**Which biaxial strain in its plane sets the minimum direct gap of Pt4SeS7 (single layer) to a given value**

Target: minimum direct gap of Pt4SeS7 (single layer) equal to 1.981 eV within 0.020 eV, varying biaxial strain in its plane. Method r2SCAN, code VASP 6.6.1. Only 0, +0.5, +1 and +2 % can be run, and nothing in between.

The initial calculation at 0 % gives 2.105 eV. Too high at the extreme setting means the remaining settings are all on one side. The next run uses +0.5 % and returns 2.076 eV.

From a linear estimate the target lies at about +2.14 %, so next is +2 %, the closest available. It gives 1.939 eV. Since +0.5 % and +2 % bracket the target, I ran +1 % in between. Result: 2.036 eV. The target of 1.981 eV falls between the results for +1 % and +2 %, which are adjacent settings, and both miss it by more than the tolerance. Best available: +2 %, giving 1.939 eV. A straight line between the two reaches the target near +1.57 %.